For La4Mn3FeSi4 (Pmm2), I look for the biaxial strain in the (001) plane that brings the net spin moment per atom to 0.41 μB, with a tolerance of 0.01 μB. Each run is a PBEsol calculation in VASP 6.6.1. I can only run the calculation at the following settings: -3, -1.5, 0, +1.5 and +3 %.

A run at 0 % comes first, and it yields 0.44 μB. The value is too high. With only one run I cannot tell in which direction to move, so I try +3 % next and obtain 0.38 μB. The linear estimate from the last two runs puts the target at about +1.5 %. The nearest setting I can use is +1.5 %, and there I get 0.41 μB. That is close enough to the target of 0.41 μB, and I stop after three runs.